A sequence of runs with rSCAN in GPAW is carried out to identify the biaxial strain in its plane at which the ionisation energy of CdO (single layer) equals 4.376 eV within 0.030 eV. The settings considered here are restricted to -2.4, -1.2, +1.2 and +2.4 %.

The search is begun at +2.4 %, where 4.538 eV is found. The first calculation used the setting at one end of the range and gave a value above the target. The search was accordingly restricted to the remaining side, where +1.2 % yielded 4.389 eV. The target is thus reached within the tolerance, and the search was completed after two runs.